Here the goal is a minimum direct gap of 4.41 eV for LaYCl6 (P-6), to within 0.01 eV, by adjusting the biaxial strain in the (0001) plane. I did the calculations with r2SCAN in GPAW 26.7.0. The only settings I can do runs at are 0, +1, +2 and +3 %.

At 0 % the first calculation gives 4.54 eV. With the first run placed at one end of the range of settings and its result too high, all remaining candidates lie on a single side. Among them, +1 % comes next, and it gives 4.50 eV. From a linear estimate on the last two runs, the target should be at about +3.2 %. I went with +3 %, the nearest option, and it gives 4.42 eV. Since this is within the tolerance, I ended the search here.

If it helps, all the runs mentioned above are collected below, oldest first.

| strain (%) | minimum direct gap (eV) |
|---|---|
| 0 | 4.54 |
| 1 | 4.50 |
| 3 | 4.42 |